The study searches 11 crystals of space group R3m for one with a volume per atom of 21.8 Å³, within 0.8 Å³. We compute the volume per atom for one candidate after another, using SevenNet-0 in SevenNet 0.13.0.

For every candidate, we know the mean atomic mass in advance, as the table shows.

| candidate | mean atomic mass (u) |
|---|---|
| HfSnCO | 81.30 |
| Si7SnC8 | 25.71 |
| GaBAs2 | 57.59 |
| HgSnCO | 86.83 |
| In7Cu4Sb | 98.31 |
| MgHgTeSe | 107.87 |
| AlInBiP | 95.44 |
| HfTi3NbN5 | 48.50 |
| HfTaCN | 96.36 |
| Si5Ge2Sn | 50.55 |
| Mg2Zn3SeS4 | 45.20 |

The search draws on earlier results for crystals of space group R3m, in which the volume per atom is mostly larger where the mean atomic mass is higher. Our first calculation, on Si7SnC8, returns 11.2 Å³. Too low. The next candidate, GaBAs2, has a higher mean atomic mass (57.59 u) and yields 18.2 Å³. A linear estimate from the last two results suggests a mean atomic mass of about 73.99 u. Among those left, HfSnCO is nearest, at 81.30 u. Its result is 17.7 Å³. The result for HfSnCO moves away from the target, against the rule of thumb, so the mean atomic mass is not all that counts. The search goes on. Since the value lies below the target, we choose a higher mean atomic mass and calculate In7Cu4Sb (98.31 u), which gives 22.2 Å³. This crystal is the one the search looks for, so it ends here.